Selecting by net spin moment per atom among crystals that contain rhenium

I sought, among 8 crystals that contain rhenium, a crystal with a net spin moment per atom of 0.09 μB within 0.01 μB. The net spin moment per atom was computed with PBEsol in Quantum ESPRESSO, one candidate at a time.

The table below gives the volume per atom for each candidate, as obtained in earlier calculations.

| candidate | structure | volume per atom (Å³) |
|---|---|---|
| Cd2Re2O7 | Fd-3m | 12.20 |
| MnAl2ReSn2 | P-4m2 | 17.86 |
| Li4ReO4 | I4/m | 9.72 |
| Ba2ZnReO6 | Fm-3m | 13.15 |
| GaCoRe2 | Heusler | 13.13 |
| Ba2TiReO6 | Fm-3m | 12.62 |
| RuRe | CsCl type | 14.22 |
| SrCaScReO6 | F-43m | 12.48 |

Earlier results for crystals that contain rhenium show that those with a larger volume per atom mostly have a larger net spin moment per atom. I use this to guide the choice of the next candidate. The search starts with RuRe. Its net spin moment per atom is 0.16 μB. As the value is too high, I went on to GaCoRe2, whose volume per atom of 13.13 Å³ is smaller. The calculation gives 0.30 μB. With GaCoRe2 the value went the wrong way, against the expected tendency. Clearly the volume per atom does not settle the matter alone, and the search goes on. Since the value exceeds the target, the next candidate should have a smaller volume per atom. I chose Li4ReO4 (9.72 Å³) and obtained 0.01 μB. As the value is too low, I went on to Cd2Re2O7, whose volume per atom of 12.20 Å³ is larger. The calculation gives 0.09 μB. With this, I have found the crystal sought. The search took four runs.